### The thickness of a film with (110) faces at which AlSb (zinc blende) reaches a target ionisation energy

The question is which thickness of a film with (110) faces gives AlSb (zinc blende) an ionisation energy of 5.33 eV, within 0.01 eV. It is answered by calculations with LDA, carried out in GPAW. The geometries were taken from an earlier relaxation with PBEsol. Calculations are available only at the following settings: 4.4, 8.7, 13.1 and 17.4 Å.

A first calculation at 17.4 Å gives 5.03 eV. The search proceeds to 8.7 Å and obtains 5.07 eV. This follows from the first run, made at the edge of the range, having returned too low a value, which left only one side to explore. That moved towards the target without reaching it, so the search goes further, to 4.4 Å, which gives 5.33 eV. With 5.33 eV at 4.4 Å, the target is reached.